Calculations with UPET at the PET-OMAD-S level are used to find the share of Si replaced by Sn at which SiC (zinc blende) has a density of 5.47 g/cm³ ± 0.20 g/cm³. No runs are provided outside the set 0, 25, 50, 75 and 100 %.

The first run, at 25 %, gives 4.50 g/cm³. The value is below the target, and the direction of change is not yet known. A second run at 0 % gives 3.22 g/cm³. A straight line through the last two runs reaches the target at about 44 %. The nearest available setting is 50 %, which gives 5.50 g/cm³. This is within the tolerance, and the search ends.